### Which of the crystals of space group R3 has the wanted shear modulus

The goal is a shear modulus of 37 GPa, with a tolerance of 3 GPa, among 11 crystals of space group R3. We work through them one by one with SevenNet-l3i5 calculations in SevenNet.

From earlier calculations, we already know the formation energy of each candidate:

| candidate | formation energy (eV/atom) |
|---|---|
| LiTi2SbS6 | -1.00 |
| YGa2InO6 | -2.14 |
| ZrHf3Zn4O12 | -2.60 |
| Sc2GaInSe6 | -1.02 |
| Ba3MgZn2B3O9F3 | -2.72 |
| TiIn3O6 | -1.86 |
| Ta3Nb3AlPt | -0.26 |
| Li2TaNbSe6 | -0.77 |
| Si3Pb3N8 | 0.23 |
| YAl2GaO6 | -2.78 |
| TiZn2GeO6 | -1.92 |

So for crystals of space group R3, the earlier results suggest a rule: when the formation energy is higher, the shear modulus is mostly lower. We use that to pick candidates.

1. Let's begin with Ta3Nb3AlPt. Its shear modulus is 47 GPa.
2. We're over the target, so the next candidate should have a higher formation energy. Si3Pb3N8 has 0.23 eV/atom, and it comes out at 38 GPa.

Since the result is within the tolerance of the target value, this is the crystal we wanted.